### Search over biaxial strain in the (001) plane for a target density of FeNi3 (Cu3Au type)

To find the biaxial strain in the (001) plane giving FeNi3 (Cu3Au type) a density of 8.78 g/cm³ (tolerance 0.02 g/cm³), a series of PBE calculations was run in VASP 6.6.1. Only the settings -4.5, -3, -1.5 and 0 % can be run.

The first run, at 0 %, gives 8.67 g/cm³.

Stretching a crystal usually lowers its density, and the value so far is too low. The next run accordingly uses −3 % and yields 8.93 g/cm³.

The linear estimate is −1.3 %. The next run is therefore at −1.5 %, and it gives 8.79 g/cm³.

The deviation from the target is within the tolerance, which ends the search.